The task is to find the biaxial strain in the (001) plane at which Ba3HfTi2O9 (Pmm2) has a volume per atom of 14.192 Å³, to within 0.020 Å³. The calculations use MACE-MPA-0 in MACE. Only -0.8, 0, +0.8 and +1.6 % can be chosen as settings for a run.

Our first calculation is at 0 %. It gives 13.948 Å³. The current value is too low, and since stretching a crystal usually gives it more volume, we choose +0.8 % for the next run. It yields 14.067 Å³. From the last two runs, a straight line suggests +1.64 %. We take the nearest available setting, +1.6 %, and obtain 14.192 Å³. This is close enough to 14.192 Å³, so the search is complete after three runs.

The table below lists every run described above, in the order in which it was made.

```
strain (%),volume per atom (Å³)
0,13.948
0.8,14.067
1.6,14.192
```